## A target longitudinal speed of sound among crystals that contain hydrogen

Which of these 13 crystals that contain hydrogen has a longitudinal speed of sound of 2.57 km/s, give or take 0.10 km/s? We go through them one by one, computing the longitudinal speed of sound with PBE in GPAW.

Earlier calculations provide the volume per atom for all of the candidates, collected in this table:

| candidate | structure | volume per atom (Å³) |
|---|---|---|
| Zr3TiH8 | I4/mmm | 8.7 |
| NaLiSiH6 | F-43m | 9.7 |
| KH | rock salt | 23.0 |
| LuH2 | fluorite | 10.5 |
| NbH2 | fluorite | 7.8 |
| NaH | rock salt | 14.1 |
| Ba2SrAl3Ge3H3 | R3 | 21.1 |
| CsRbH2 | R-3m | 30.4 |
| CrH2 | fluorite | 5.8 |
| K3NaH4 | Pm-3m | 20.8 |
| SrAgHSe | P4/nmm | 20.2 |
| CaMgH4 | P2_1/m | 10.7 |
| Sr2AsH | P4/mmm | 26.7 |

So, going by earlier results for crystals that contain hydrogen, a larger volume per atom mostly means a lower longitudinal speed of sound, and that is how the candidate is chosen.

Our first pick is Zr3TiH8. It comes out at 5.54 km/s. The result is too high, so a crystal with a larger volume per atom comes next: KH, with a volume per atom of 23.0 Å³. It gives 4.45 km/s. We're above the target, so we pick CsRbH2, whose volume per atom of 30.4 Å³ is larger. That gives 2.60 km/s. So the search stops here, since this crystal is the one we were after, found after three runs.